What biaxial strain in the (0001) plane puts the strain normal to the plane of GaMo2C (P6_3/mmc) at 1.122 %? Within 0.300 % is good enough. We try settings one by one with PBEsol in GPAW. The choices are -2.4, -1.2, +1.2 and +2.4 %. Those are the only settings we can run.

At +2.4 %, the result is -2.721 %. That's our starting point.

So far the value is too low. We know that a crystal that is stretched in a plane usually gets thinner across it. So the next setting is -1.2 %. It gives 1.310 %. Close enough to 1.122 %. We can stop.